For CdPbS2O6 (Pm), the task is to find the biaxial strain in the (001) plane at which the volume per atom comes to 13.34 Å³, give or take 0.02 Å³. The runs were done with PBEsol in VASP 6.6.1. Since the calculations can only be done at -0.75, 0, +0.75 and +1.5 %, the question really comes down to which of these settings gets closest.

At 0 %, the starting point, the result is 13.46 Å³. The current result is too high, and stretching a crystal usually gives it more volume. Putting those two together, the next setting to try was -0.75 %. It gave 13.34 Å³. This is close enough to the target of 13.34 Å³, and the search ends after two runs.